The task is to determine the pressure that brings the density of states near the Fermi level of Rh (fcc) to 1.234 states/eV per atom, allowing a deviation of 0.006 states/eV per atom. Each run is a WC calculation in FLEUR. Before the calculations, each structure was relaxed using PBEsol. Consider only 0, 5, 10, 15 and 20 GPa, since runs at any other setting are not possible here.

The run at 0 GPa returns 1.269 states/eV per atom.

The first value is too high, and it was obtained at an end of the range. Only one direction is left. Setting 5 GPa gives 1.233 states/eV per atom. Since this agrees with the target 1.234 states/eV per atom within the tolerance, the search stops here.